For SiO2 (rutile), the strain along [110] under uniaxial stress is changed until the minimum optical phonon frequency is 220.90 cm⁻¹, within 0.50 cm⁻¹. All runs are done with LDA in VASP. Only the values -2, -1, 0, +1 and +2 % can be sampled in the calculations.

At +1 %, the first run gives 218.96 cm⁻¹. The value is too low. A second run, at 0 %, is needed to see which way to go. It gives 216.39 cm⁻¹. A straight line through the last two runs reaches the target at about +1.8 %. The nearest available setting is +2 %, which gives 221.16 cm⁻¹. This result lies close enough to the target of 220.90 cm⁻¹. The search stops after three runs.

For reference, every run is listed below in the order it was made.

```
strain (%)  min. optical phonon at Γ (cm⁻¹)
1                                    218.96
0                                    216.39
2                                    221.16
```